## Dependence of the density of NiSi (Pnma) on biaxial strain in the (001) plane

This search addresses the biaxial strain in the (001) plane at which NiSi (Pnma) attains a density of 5.780 g/cm³ (tolerance 0.010 g/cm³), using VASP at the PBE level. Runs could be performed at -2, -1, 0, +1 and +2 % only.

The first run, at +1 %, gives 5.840 g/cm³.

Because stretching a crystal usually lowers its density and the current value was too high, +2 % was chosen for the next run, giving 5.786 g/cm³.

The result falls within the tolerance, and the search was terminated at this point.